The search covers 10 crystals that contain fluorine, of which one with a Young's modulus of 60.21 GPa, to within 3.00 GPa, is required. Each candidate is calculated individually with PBE in VASP. For each candidate, the volume per atom has been determined in earlier calculations. These values are collected below.

```
candidate         structure  volume per atom (Å³)
InH2F                P4/mmm                  15.7
Ag2ClF               P4/mmm                  18.9
CoF2               P4_2/mnm                  12.0
YSc2F9                P-3m1                  18.1
BaZnAsF              P4/nmm                  21.9
CsRbClF                P4mm                  35.7
K2SnF6                P-3m1                  16.6
K2ClF                P4/mmm                  27.3
KCoF3      cubic perovskite                  13.8
BaPbF4                 R-3m                  19.3
```

Previous results for crystals that contain fluorine indicate that the Young's modulus is mostly lower where the volume per atom is larger. This relation informs the selection.

1. The first calculation, for CsRbClF, gives a Young's modulus of 15.10 GPa.
2. Since the value falls short of the target, the next candidate should have a smaller volume per atom. The choice falls on K2ClF (27.3 Å³), which gives 28.80 GPa.
3. The result lies below the target. A candidate with a smaller volume per atom is therefore selected, namely BaPbF4, at 19.3 Å³, and its calculation yields 60.15 GPa.

This crystal thus satisfies the criterion, and the search ends here.